**Screening crystals that contain lithium for a given formation energy**

Target: formation energy = -0.88 eV/atom ± 0.10 eV/atom. Candidates: 12 crystals that contain lithium. Method: PBEsol in ABINIT, one candidate per run.

For each candidate, the mean nearest-neighbour distance is available from earlier calculations. The values are these:

```
candidate      structure  mean nearest-neighbour distance (Å)
BaLi2Ta2O7        I4/mmm                               2.0393
Sr2LiReO6          Fm-3m                               2.0633
LiSiBSe4             I-4                               2.1651
KLiTaNbO6             C2                               2.0250
LiTaO3              R-3c                               1.9691
NaLi3Al4O8            C2                               1.8281
Li2Pb       antifluorite                               2.8483
Li8PH2N              I-4                               1.9677
LiYAuP2             Pmmm                               2.5302
Li2TiAl          Heusler                               2.6591
Li2O        antifluorite                               1.9873
LiCuI2            Pmn2_1                               2.6264
```

Among crystals that contain lithium, a larger mean nearest-neighbour distance has in earlier results mostly gone with a higher formation energy. The choice of candidates follows this rule.

The first run, on KLiTaNbO6, yields -2.63 eV/atom.

Too low. Next: LiYAuP2, with a larger mean nearest-neighbour distance (2.5302 Å). Result: -0.81 eV/atom.

This is the crystal sought. The search is complete after two runs.